For TaSbP2I2 (P-6m2), we seek the pressure that yields a volume per atom of 25.6 Å³ to within 0.1 Å³, by means of LDA calculations in SIESTA 5.4.2. No settings other than 0, 0.5, 1, 1.5 and 2 GPa were included in the calculations.

At 0 GPa, the first run returns 25.9 Å³.

The result to date is too high. It is established that pressure lowers the volume per atom, so the search continues with 0.5 GPa, for which a value of 25.6 Å³ is obtained.

Agreement with 25.6 Å³ is thus achieved within the tolerance, concluding the search after two runs.